Finding a crystal with a given mean nearest-neighbour distance among crystals of space group C2/m that contain oxygen

The question is which of 12 crystals of space group C2/m that contain oxygen has a mean nearest-neighbour distance of 2.0009 Å, within 0.0100 Å. The mean nearest-neighbour distance is calculated for one candidate at a time, with PET-OMat-S+D3(BJ) in UPET 0.3.1. Before the search, the mean atomic mass is known for all candidates. Here are the values.

| candidate | mean atomic mass (u) |
|---|---|
| Ga2O3 | 37.49 |
| Na2GaCoO4 | 29.83 |
| CaH2CClO3 | 17.19 |
| Ge3SnO8 | 38.72 |
| In2O3 | 55.53 |
| GaInO3 | 46.51 |
| AlGaO3 | 28.94 |
| Al2O3 | 20.39 |
| In2Si2O7 | 36.16 |
| Ca2Ti3O8 | 27.06 |
| Zr2Al2O7 | 31.67 |
| In2CuAuO4 | 69.27 |

Earlier results for crystals of space group C2/m that contain oxygen show a pattern. Those with a higher mean atomic mass mostly have a larger mean nearest-neighbour distance. This guides our choice among them. The first candidate is Ga2O3. Its mean nearest-neighbour distance comes out at 1.8803 Å. Since the result is too low, the next candidate has a higher mean atomic mass. It is GaInO3, whose mean atomic mass is 46.51 u. The calculation gives 1.9159 Å. Drawing a straight line through the two latest results gives a mean atomic mass of about 68.05 u. The nearest candidate left is In2CuAuO4, with a mean atomic mass of 69.27 u. Its result is 2.0049 Å. This crystal meets the target within the tolerance. No further candidates are needed.